To identify which of 9 crystals of space group R3m reaches a volume per atom of 31.466 Å³ within 0.700 Å³, the volume per atom is calculated candidate by candidate with PET-OMat-S as implemented in UPET. For all candidates the mean atomic mass is available beforehand, as given below.

| candidate | mean atomic mass (u) |
|---|---|
| Hf2Si3C5 | 50 |
| CdSnSbP | 96 |
| TiCoPt3Si10 | 65 |
| Li4CuAgSb2 | 55 |
| GaCu3Ag3Sb | 88 |
| Al4Sb2AsN | 55 |
| Mg5Te4S | 66 |
| Si3GePbC5 | 42 |
| LiCuHBr | 38 |

Among crystals of space group R3m, a higher mean atomic mass has been found in earlier results to go mostly with a larger volume per atom, and the selection was guided accordingly.

A value of 16.859 Å³ is found for the first candidate, LiCuHBr. The result lies below the target. Accordingly, GaCu3Ag3Sb, whose mean atomic mass of 88 u is higher, is calculated next and gives 16.719 Å³. Contrary to expectation, the calculation of GaCu3Ag3Sb moves the result away from the target. The mean atomic mass is thus not all that counts, and the search is continued. To raise the result, a crystal with a higher mean atomic mass is selected: CdSnSbP (96 u). Its calculation yields 31.280 Å³. The target of 31.466 Å³ is reached within the tolerance, and the search was completed after three runs with this crystal.